We search 11 crystals of four elements for a maximum zone-centre phonon frequency without LO shift of 315 cm⁻¹, allowing 30 cm⁻¹. One candidate at a time is calculated with SevenNet-0+D3(BJ) in SevenNet 0.13.0. The mean nearest-neighbour distance of every candidate is already known from earlier calculations. The table lists these values.

```
candidate           mean nearest-neighbour distance (Å)
BaSrCuO3 (Imm2)                                   2.166
BiSb3Te3Se3 (R3m)                                 2.950
KNa4AuSb2 (R-3m)                                  3.003
TiSnPb2O6 (P4/mmm)                                2.150
ZrSnPb2O6 (Cm)                                    2.122
La2TiInO6 (R-3)                                   2.108
Ba3HfTi2O9 (Cmm2)                                 2.125
MgZnCd2Se4 (P3m1)                                 2.547
SiGeSn2O8 (Pm)                                    1.909
Bi3SbTe4Se2 (Cm)                                  2.986
MgZrTa2O8 (Cm)                                    1.956
```

Earlier results hold a useful trend for crystals of four elements. Their maximum zone-centre phonon frequencies without LO shift mostly fall as their mean nearest-neighbour distances rise, so a larger mean nearest-neighbour distance points to a lower maximum zone-centre phonon frequency without LO shift, and this guides the choice.

The calculation for MgZrTa2O8, the first candidate, gives 941 cm⁻¹. The value exceeds the target. A crystal with a larger mean nearest-neighbour distance is next, BiSb3Te3Se3 with 2.950 Å, and it gives 171 cm⁻¹. Too low, so we move to a smaller mean nearest-neighbour distance. For BaSrCuO3, with 2.166 Å, the result is 482 cm⁻¹. A straight line through the last two points reaches the target at a mean nearest-neighbour distance near 2.587 Å. Closest among the rest is MgZnCd2Se4, with 2.547 Å, giving 281 cm⁻¹. Outcome of the search: no crystal found. The guiding rule, applied to the data collected, narrows the mean nearest-neighbour distance of the wanted crystal to the range from 2.166 Å to 2.547 Å. No candidate left untried has a mean nearest-neighbour distance inside it. Closest so far: MgZnCd2Se4, at 281 cm⁻¹.